**Matching a wanted band gap among crystals that contain tellurium**

We look among 12 crystals that contain tellurium for a band gap of 1.58 eV, within 0.08 eV. The band gap is computed for a single candidate at a time, using HSE06 in VASP 6.6.1. The structures themselves were not relaxed here. That was done before, with PBEsol.

For each candidate, the table shows its known mean atomic mass.

```
candidate   structure  mean atomic mass (u)
HgPbTeSe          R3m                153.59
Mg3Te2Se        I-4m2                 67.85
ZnCdTe2          P3m1                108.25
BeCdTeSe         P3m1                 82.00
MnCd2Te2Se       Imm2                102.32
MgCdTeS           R3m                 74.09
Cd4Te2SeS        Amm2                101.98
Mg4TeSe3           Cm                 57.72
Pb8Te7S          Pmmm                161.43
Zn2TeS          P-4m2                 72.60
Ag2HgSnTe4       Fmm2                130.68
ZnCd4Te5          R3m                115.30
```

Among crystals that contain tellurium, a higher mean atomic mass mostly goes with a smaller band gap, according to earlier results. The search uses this to pick the next candidate. We start with Mg4TeSe3. The result is 2.90 eV. That is too high. So the next crystal should have a higher mean atomic mass. We pick ZnCd4Te5, with 115.30 u. It gives 1.56 eV. That matches the target of 1.58 eV. The search ends here, after two runs.